Which of 10 crystals of space group I-42m has a volume per atom of 18.483 Å³, within 0.600 Å³? The volume per atom is calculated with PET-MAD-S 1.6 in UPET, one candidate at a time.

For all candidates, the mean atomic mass is known in advance. The values are as follows.

| candidate | mean atomic mass (u) |
|---|---|
| CsKY2Cd2N4 | 63.07 |
| ZnAu2GeS4 | 82.52 |
| Cu3AsS4 | 49.23 |
| Be2InCuS4 | 40.58 |
| BaCaTi2O6 | 36.91 |
| Ga3InN4 | 47.50 |
| Be2AlCuS4 | 29.60 |
| Cu2HgSiTe4 | 108.27 |
| Cu2HgSnS4 | 71.83 |
| MgCd2HgSe4 | 95.70 |

For crystals of space group I-42m, earlier results indicate that the volume per atom is mostly larger where the mean atomic mass is higher. This serves as a guide.

Cu2HgSiTe4 is calculated first and gives a volume per atom of 28.089 Å³.

To bring the value down, a candidate with a lower mean atomic mass is taken: CsKY2Cd2N4, at 63.07 u. The result is 23.907 Å³.

This is too high, so a crystal with a lower mean atomic mass is next: BaCaTi2O6, with 36.91 u. It gives 12.040 Å³.

A straight line through the two most recent points reaches the target at a mean atomic mass of roughly 51.11 u. The nearest candidate left is Cu3AsS4, at 49.23 u, and its result is 18.165 Å³.

Cu3AsS4 gives 18.165 Å³ and satisfies the requirement. In total, four runs were made.